The question is which biaxial strain in the (100) plane gives TiO2 (Pbca) a maximum zone-centre phonon frequency without LO shift of 890.95 cm⁻¹, to within 3.00 cm⁻¹, and it is answered by rigid-ion Morse calculations in LAMMPS 22 Jul 2025. Here the available settings are -1.5, 0, +1.5 and +3 %, and results exist for no others.

The search opens with a run at 0 %, which gives 862.98 cm⁻¹. Since the result is too low and a single point gives no direction, a second run at +1.5 % is needed. It yields 840.92 cm⁻¹. On a straight line through the last two points, the target lies at about -1.9 %. The closest setting we can use is -1.5 %, and there the result is 892.59 cm⁻¹. This is within the tolerance, so the search ends here after three runs.